Finding a crystal with a target band gap among crystals that contain indium

Our target is a band gap of 0.212 eV, with a tolerance of 0.050 eV, somewhere among 13 crystals that contain indium. We calculate the candidates one by one with LDA in CP2K. Before these calculations, the structures had been relaxed with PBEsol. To guide the choice, here is the mean atomic mass of every candidate, known before the search.

| candidate | mean atomic mass (u) |
|---|---|
| YSc2In2N5 (R3m) | 48 |
| Sc2AlGaInN5 (C2/m) | 37 |
| AlIn2Sb2P (Cm) | 89 |
| MgTiIn2N4 (P-6m2) | 45 |
| InAsO4 (P3_121) | 42 |
| Ga5InP6 (Pmm2) | 54 |
| NaInSe2 (R-3m) | 74 |
| Y5InN6 (C2/m) | 54 |
| In3SbP2 (I-4m2) | 88 |
| In2Cd3GeO8 (Cm) | 55 |
| GaInSbP (Cm) | 84 |
| Al4GaIn3 (Pm) | 65 |
| Al3In2P5 (R3m) | 47 |

Among crystals that contain indium, a higher mean atomic mass has mostly gone with a smaller band gap in earlier results, and the search uses this to choose the next candidate.

The first candidate is In3SbP2, and its band gap comes out as 0.000 eV.

That is too low, so the next candidate has a lower mean atomic mass: GaInSbP, with 84 u. It gives 0.000 eV.

The target lies above this result, so the search continues with Al4GaIn3, which has a lower mean atomic mass of 65 u. It yields 0.000 eV.

Too low, so we choose a lower mean atomic mass. The next candidate is In2Cd3GeO8 (55 u), which gives 0.222 eV.

Since this matches 0.212 eV within the tolerance, the search ends with this crystal.